### Finding a crystal with a chosen formation energy among crystals of space group P-31m that contain nitrogen

To find which of 13 crystals of space group P-31m that contain nitrogen has a formation energy of -1.4575 eV/atom within 0.0300 eV/atom, I calculated the formation energy for one candidate at a time with PBE in VASP. Here are the volumes per atom of the candidates, taken from calculations done before:

| candidate | volume per atom (Å³) |
|---|---|
| HfW5N6 | 10.477 |
| Ta6CN2 | 13.638 |
| Ta5CrN6 | 10.530 |
| Ta2N | 13.488 |
| Ta5WN6 | 10.793 |
| Hf4CS2N | 14.653 |
| Ta5MoN6 | 10.782 |
| ZrW5N6 | 10.536 |
| TiW5N6 | 10.134 |
| Nb6CN2 | 13.714 |
| Sc6GaIn2N9 | 11.689 |
| Ti2CrMo3N6 | 9.630 |
| Sc6Ga2InN9 | 11.324 |

A rule of thumb from earlier work on crystals of space group P-31m that contain nitrogen: where the volume per atom is larger, the formation energy is mostly lower. This guides the choice here. I started with Ta5CrN6, which gives -0.8385 eV/atom. To bring the value down, the next candidate needs a larger volume per atom. That is Nb6CN2, with 13.714 Å³, which gives -0.8373 eV/atom. Contrary to the rule of thumb, Nb6CN2 ends up further from the target, so other things besides the volume per atom matter. We are above the target, so I chose Hf4CS2N, which has a larger volume per atom (14.653 Å³). The calculation gives -1.4582 eV/atom. So this crystal is the one, found after three runs.